Among 14 films that contain magnesium, one is wanted with a band gap of 2.62 eV, give or take 0.10 eV. The band gap comes from PBEsol calculations in VASP 6.6.1, run for one candidate at a time. Here are the candidates together with their mean nearest-neighbour distance, as found in earlier calculations.

\begin{tabular}{lrrr}
\hline
candidate & crystal structure & film & mean nearest-neighbour distance (Å) \\
\hline
MgZn2Te2Se(100) & Imm2 & 8.5 Å & 2.53 \\
MgGeN2(100) & Pna2\_1 & 13.7 Å & 1.88 \\
MgZnAl2Pt4(001) & – & 10 Å, Zn at the surface & 2.55 \\
Mg3Al4Tl2Cu3(001) & – & 11 Å, Tl at the surface & 2.60 \\
Mg2ZnHgSe4(010) & Cm & 10.5 Å & 2.49 \\
MgZn3Cd2S6(10-10) & P31m & 17.6 Å & 2.35 \\
MgV2O6(010) & C2/m & 6.9 Å & 1.72 \\
MgZr6Sn(111) & – & 10 Å, Sn at the surface & 3.04 \\
MgHg2Te3(100) & I-4m2 & 4.6 Å & 2.74 \\
MgSe(001) & rock salt & 8.2 Å & 2.67 \\
MgCdAg2(110) & Heusler & 7.0 Å & 2.83 \\
Mg4TeS3(11-20) & P3m1 & 4.2 Å & 2.44 \\
MgFeCuMo(110) & P4mm & 7.5 Å & 2.51 \\
CaMg2Sb2(0001) & P-3m1 & 7.5 Å & 2.86 \\
\hline
\end{tabular}

As a guide, earlier results show that films that contain magnesium with a larger mean nearest-neighbour distance mostly have a smaller band gap. Starting with MgFeCuMo(110), the calculation gives 0.00 eV. To bring the value up, a crystal with a smaller mean nearest-neighbour distance is needed. MgV2O6(010), with a mean nearest-neighbour distance of 1.72 Å, gives 2.72 eV. The result falls within the tolerance, so this crystal is the answer and no more candidates need checking.